It is to be determined at which strain along [110] under uniaxial stress the mean nearest-neighbour distance of InP (zinc blende) is 2.5788 Å, with a tolerance of 0.0006 Å. GFN1-xTB calculations in tblite 0.8.0 are used for this. The choice of setting is confined to -2.25, -1.5, -0.75 and 0 %, as runs cannot be performed anywhere else.

A first run was made at 0 %, giving 2.5872 Å.

With the value so far being too high, the search is moved towards -1.5 %, because stretching a crystal usually moves its atoms apart. This run gives 2.5790 Å. As the target is reached within the tolerance, the search is stopped. Two runs were made in all.